For MgCd2S3 (P3m1), the biaxial strain in the (0001) plane giving a density of 3.880 g/cm³ within 0.008 g/cm³ is located with PBEsol calculations in ABINIT 10.8.3. Results can be obtained at 0, +1.2, +2.4 and +3.6 % and at no intermediate or additional settings.

The calculation at 0 % yields 3.981 g/cm³. It is known that stretching a crystal usually lowers its density. With the current value too high, +1.2 % was therefore chosen next, and 3.929 g/cm³ was obtained. A straight line through the last two runs reaches the target at about +2.3 %. The nearest available setting is +2.4 %, which gives 3.878 g/cm³. With this, 3.880 g/cm³ is matched within the tolerance after three runs, and the search is closed.